Among 15 crystals of space group Cm, which has an effective hole mass of 0.54 mₑ? We accept a deviation of 0.04 mₑ. The effective hole mass comes from PBEsol calculations in VASP 6.6.1, one candidate at a time.

Each candidate's minimum direct gap, taken from earlier calculations:

| candidate | minimum direct gap (eV) |
|---|---|
| Sc2AlInN4 | 1.54 |
| InBN2 | 0.86 |
| ZnHgPb2S4 | 0.87 |
| AlIn4P5 | 0.98 |
| CsAuBr2Cl | 0.35 |
| InAlSb2 | 0.48 |
| Y3ScGa2N6 | 1.74 |
| YSc2In2N5 | 1.32 |
| Mg2ZnHgSe4 | 0.93 |
| Zn3Cd3Te5Se | 0.31 |
| AlGa2AsP2 | 1.57 |
| B4Sb2AsP | 0.91 |
| Mg2ZnHgTe4 | 0.88 |
| Sc2AlGaN4 | 1.44 |
| Zn2Cd2Te3S | 0.48 |

For crystals of space group Cm, earlier results show that a larger minimum direct gap mostly goes with a larger effective hole mass. This guides the choice.

We start with B4Sb2AsP, which gives 0.24 mₑ.

The result falls short of the target, so a larger minimum direct gap is needed. YSc2In2N5 has 1.32 eV and gives 0.52 mₑ.

That matches the target of 0.54 mₑ. The search ends here.